## Tuning the lattice parameter a of Ti4Al3Ga (Pmmm) by share of Ti replaced by Zr

The aim of this series is to determine at which share of Ti replaced by Zr the lattice parameter a of Ti4Al3Ga (Pmmm) reaches 2.8209 Å, within 0.0100 Å. Calculations with PBE in the unnamed plane-wave code are used to answer this. The available settings are limited to 0, 25, 50, 75 and 100 %, and calculations at intermediate values are not possible.

The initial run was made at 50 % and produced 2.9522 Å. The value exceeds the target, but from one run it cannot be told which way to go. A second calculation at 75 % was carried out for this reason and yielded 3.0039 Å. The last step went in the wrong direction, so the next run was made on the other side, at 0 %. It gave 2.8247 Å. This value agrees with the target of 2.8209 Å within the tolerance, and the search ends here.